Volume per atom of Cd2SiSnP4 (I-4) as a function of biaxial strain in the (110) plane

The aim is to find the biaxial strain in the (110) plane at which Cd2SiSnP4 (I-4) has a volume per atom of 22.27 Å³, within 0.07 Å³. The volume per atom is calculated with PBEsol in VASP 6.6.1. The available settings are limited to -2.4, -1.2, 0, +1.2 and +2.4 %.

The search begins at 0 %, with a result of 22.95 Å³. It is known that stretching a crystal usually gives it more volume. With the value so far too high, the search moves to -2.4 %, which yields 22.30 Å³. The target value 22.27 Å³ is reached within the tolerance, which ends the search.